**Searching among films with (001) faces for a target electron affinity**

To find the crystal among 15 films with (001) faces whose electron affinity is 3.87 eV, within 0.20 eV, the candidates were calculated one by one with GPAW 26.7.0 at the PBE level.

Earlier calculations provide the mean nearest-neighbour distance of all the candidates, and these values are collected in the following table.

```
candidate      crystal structure                     film  mean nearest-neighbour distance (Å)
CsAg2Cl3(001)                  –  11 Å, Ag at the surface                                 2.92
CsCl(001)              rock salt                    3.5 Å                                 3.53
NaMgAs(001)               P4/nmm                   21.6 Å                                 2.83
Si2SnO6(001)                C2/c                    5.1 Å                                 1.70
Mg2ZnO3(001)                   –   9 Å, Mg at the surface                                 2.05
ZnWO4(001)                  P2/c                    7.5 Å                                 1.84
PbS(001)               rock salt                   12.0 Å                                 2.74
NaCl(001)              rock salt                    5.6 Å                                 2.80
TiO2(001)                   C2/m                   12.7 Å                                 1.87
ZnBi(001)                   Pbca                    8.5 Å                                 2.67
GeO2(001)                 rutile                    7.3 Å                                 1.86
MgF2(001)                   Pa-3                    7.5 Å                                 1.96
SrTe2(001)                  Pa-3                   11.9 Å                                 2.96
SrI2(001)                   Pnma                   17.0 Å                                 3.26
SrCaTe2(001)                   –  13 Å, Ca at the surface                                 3.22
```

Since earlier results for films with (001) faces show that a larger mean nearest-neighbour distance generally comes with a smaller electron affinity, this was used as a guide in the search. The first candidate is CsCl(001), whose electron affinity comes out as 1.26 eV. The value is below the target, so the search moves to a candidate with a smaller mean nearest-neighbour distance. This is ZnBi(001), whose mean nearest-neighbour distance is 2.67 Å, and it gives 3.86 eV. This meets the target of 3.87 eV within the tolerance, so the search ends with this crystal after two runs.